Using PBE in GPAW, we look for the share of Cl replaced by Br at which the Young's modulus of NaCl (rock salt) equals 27.94 GPa to within 0.40 GPa. Keep in mind that calculations are available only at 0, 25, 50, 75 and 100 %, so the answer has to be one of these settings.

At 0 %, the first calculation yields 36.21 GPa.
Result of the first run, at an extreme setting: too high. Settings on one side are therefore excluded, and 50 % is run next. It gives 31.45 GPa.
Continuing in the same direction to 75 %, we find 29.58 GPa.
A linear estimate from the last two points puts the target near 97 %. We take the closest setting, 100 %, and obtain 28.11 GPa.
That is close enough to the target of 27.94 GPa, and the search ends after four runs.